## Screening of elemental crystals for a specified Young's modulus

We require a crystal, from 12 elemental crystals, whose Young's modulus is 393.8 GPa (tolerance 20.0 GPa). Each candidate is calculated in turn with VASP 6.6.1 at the rev-vdW-DF2 level. Earlier calculations give the following values of mean nearest-neighbour distance for the candidates.

```
candidate  structure  mean nearest-neighbour distance (Å)
Ti               fcc                               2.8808
Fe               bcc                               2.4310
Ag               fcc                               2.8966
Be               hcp                               2.2090
C            diamond                               1.5452
Sn           diamond                               2.8624
Au               fcc                               2.9149
Cu               fcc                               2.5488
C               R-3m                               1.4235
As              R-3m                               2.5583
Mn               bcc                               2.4005
Ru               fcc                               2.6769
```

For elemental crystals, previous results indicate that the Young's modulus is mostly lower where the mean nearest-neighbour distance is larger. The choice of the next candidate follows this trend. C (diamond) was calculated first and gives 1113.3 GPa. Since the value is too high, the search moves to a larger mean nearest-neighbour distance and takes Ru (2.6769 Å), which yields 472.8 GPa. The straight line through the two latest results meets the target at a mean nearest-neighbour distance of about 2.8165 Å. Among the remaining crystals Sn, with 2.8624 Å, is closest, and its result is 51.7 GPa. Outcome: no match found. The guiding rule, taken together with the results so far, places the mean nearest-neighbour distance of the required crystal between 2.6769 Å and 2.8624 Å. No untried candidate lies in that interval. Closest result recorded: Ru, with 472.8 GPa.